## Search among crystals of space group F-43m for a target density

One candidate at a time, the density of 15 crystals of space group F-43m is calculated with PBEsol in Quantum ESPRESSO 7.5 until one comes to 5.79 g/cm³, within 0.20 g/cm³.

The following table gives the known mean atomic mass of every candidate.

```
candidate   mean atomic mass (u)
CsRbPdCl6                   59.7
FeNi2Rh                     69.0
LiMgPdSb                    64.9
Be4TeO7                     23.0
SrMgHfTiO6                  43.4
LiMgCdPd                    62.5
MgSc4ZnO8                   28.4
MnAlCoSi                    42.2
MgCr4CdSe8                  69.7
RbCaHfNbO6                  49.3
BaNaSnBiO6                  58.4
SrLaTiAlO6                  39.7
CsLiNiF6                    34.7
TaAlCoAg                    93.7
AlNi4CuSe8                  68.4
```

Among crystals of space group F-43m, a higher mean atomic mass mostly goes with a higher density, according to earlier results. The search uses this.

1. For RbCaHfNbO6, the first candidate, the density comes out as 6.16 g/cm³.
2. Since the value is above the target, a candidate with a lower mean atomic mass follows: SrMgHfTiO6, at 43.4 u. Result: 5.84 g/cm³.

It matches the target of 5.79 g/cm³. Search complete after two runs.